Using CP2K 2026.2 and LDA, the Debye temperature of 12 crystals of space group Pmm2 is calculated candidate by candidate until one reaches 266 K within 10 K.

For every candidate, the mean atomic mass is known in advance:

| candidate | mean atomic mass (u) |
|---|---|
| Al3BAs2P2 | 38 |
| Zn4Te3Se | 90 |
| SiGe2Sn | 73 |
| Al2In2SbAsP2 | 68 |
| In3BAs2P2 | 71 |
| Si7Ge | 34 |
| Cd4TeSe3 | 102 |
| AlGaIn2Sb2As2 | 90 |
| Zn4TeSe3 | 78 |
| GaInAsP | 73 |
| GaIn3Sb2As2 | 101 |
| B4SbAsP2 | 38 |

Among crystals of space group Pmm2, earlier results show that the Debye temperature is mostly lower where the mean atomic mass is higher. This rule guides the search.

To start, we take GaIn3Sb2As2, which gives 228 K.

As the value falls short of the target, the next candidate should have a lower mean atomic mass. This is Zn4Te3Se, at 90 u, which gives 244 K.

Too low, then. Next is Zn4TeSe3, whose mean atomic mass of 78 u is lower, and it yields 269 K.

This is the crystal we were looking for, so the search ends.